Using GPAW 26.7.0 with PBE0@PBE, candidates from 16 films with (110) faces are calculated one by one until the electron affinity matches 1.9 eV within 0.1 eV. The crystal structures were relaxed beforehand with PBE, a different method from the one used for these values.

For each candidate, the band gap was obtained in earlier calculations. The values are collected here.

```
candidate     crystal structure                    film  band gap (eV)
Pb5TeS4(110)               C2/m                   8.2 Å            2.4
NaH(110)              rock salt                   3.4 Å            4.5
Al3PN2(110)              Cmc2_1                  10.1 Å            3.8
Y2Si2O7(110)               C2/m                  10.8 Å            6.6
SiO2(110)                 I-42d                   8.9 Å            6.3
Na2HgO2(110)             I4/mmm                   9.8 Å            4.2
LiZnP(110)         half-Heusler                  10.2 Å            2.6
C(110)                  diamond        16.4 Å, H-capped            3.3
SrCa2F6(110)                  –  10 Å, F at the surface            9.2
Cs2GeF6(110)              Fm-3m                  13.0 Å            8.9
SiGe(110)           zinc blende        15.9 Å, H-capped            2.2
AlP(110)            zinc blende                   9.7 Å            2.3
SrS(110)              rock salt                   6.4 Å            3.0
CdTe(110)           zinc blende                  14.0 Å            2.5
LaNO4(110)             I4_1/amd                   5.0 Å            5.6
Rb2BrCl(110)             P4/mmm                  14.5 Å            5.8
```

For films with (110) faces, the band gap and the electron affinity mostly move in opposite directions in earlier results, with a larger band gap going with a smaller electron affinity. The choice below follows this.

Starting with Pb5TeS4(110), the result is 3.0 eV. With the value above the target, NaH(110) is chosen for its larger band gap of 4.5 eV. It yields 0.9 eV. A straight line through the last two results puts the target at a band gap of about 3.5 eV. Among the candidates left, C(110) comes nearest (3.3 eV), and it gives 0.5 eV. Against the rule of thumb, C(110) takes the result further from the target. Clearly band gap is not the only factor, and the search continues. Since the result is too low, we pick a crystal with a smaller band gap, namely LiZnP(110) (2.6 eV), and get 2.4 eV. The last two results, joined by a straight line, point to a band gap of about 2.8 eV. Of those left, SrS(110) with 3.0 eV is nearest. It yields 1.8 eV. Here the search ends, since this is the crystal we wanted.